The goal is a band gap of 1.786 eV, within 0.060 eV. There are 11 crystals that contain titanium to choose from, and each is calculated with PBE+U in SIESTA 5.4.2 only when needed. Before these calculations, the structures had been relaxed with another method, LDA.

The mean atomic mass of each candidate is already known and is listed below:

| candidate | structure | mean atomic mass (u) |
|---|---|---|
| HfTi2Pb3O9 | Cmmm | 69.32 |
| HfTi3O8 | P2/m | 37.51 |
| TiMn2SnO6 | R3 | 37.24 |
| BaCaHfTiO6 | I-4 | 49.98 |
| NaLaTi2O6 | P4/mmm | 35.36 |
| La2Ti3Ag2O10 | I4/mmm | 46.89 |
| LiLaTi2O6 | Pmm2 | 33.76 |
| TiSiO4 | Cmmm | 23.32 |
| HfTiMn2O6 | R3 | 43.22 |
| Li2TiMoO6 | R-3 | 25.37 |
| Ba2ZrTiO6 | Amm2 | 50.97 |

The choice is guided by earlier results for crystals that contain titanium, where a larger band gap is mostly found together with a higher mean atomic mass. We start with Ba2ZrTiO6. Its band gap comes out as 2.929 eV. That is too high, so the next candidate should have a lower mean atomic mass: TiSiO4, with 23.32 u. It gives 1.522 eV. Taking a straight line through the last two points, the target falls at a mean atomic mass of about 28.51 u. Nearest among the rest is Li2TiMoO6 at 25.37 u, giving 1.808 eV. The search among the candidates therefore ends with this crystal, whose result lies within the tolerance.